The uniaxial stress of ScAlGaInO6 (R3) as a function of strain along [0001] under uniaxial stress

I looked for the strain along [0001] under uniaxial stress at which ScAlGaInO6 (R3) has a uniaxial stress of 6.23 GPa, allowing 0.70 GPa either way, and used PBE in VASP for every run. The settings are limited to -3, -1.5, +1.5 and +3 %, so any run has to use one of them.

I began with a run at -1.5 % and got -3.34 GPa.

The current value is too low. More stretching needs more tensile stress, so I chose +1.5 % as the next setting. It gave 3.34 GPa.

A straight line through the last two runs reaches the target at about +2.8 %. The nearest setting available is +3 %, and it gave 6.67 GPa.

Since this lies within the tolerance, no further runs were needed. The search took three runs in total.